# ScInCu2O4 (C2/m): the biaxial strain in the (100) plane needed for a wanted volume per atom

I search for the biaxial strain in the (100) plane that brings the volume per atom of ScInCu2O4 (C2/m) to 13.41 Å³ ± 0.03 Å³, calculating with PBEsol in VASP. I can run calculations only at the following settings: 0, +1.2, +2.4 and +3.6 %.

The first run, at +3.6 %, gives 13.83 Å³.
So far the result is too high. Because stretching a crystal usually gives it more volume, the next run used +2.4 %. It gives 13.62 Å³.
A linear estimate from the two latest runs gives about +1.2 %. The closest setting I can use is +1.2 %. It gives 13.41 Å³.
That is within the tolerance, so the search ends here.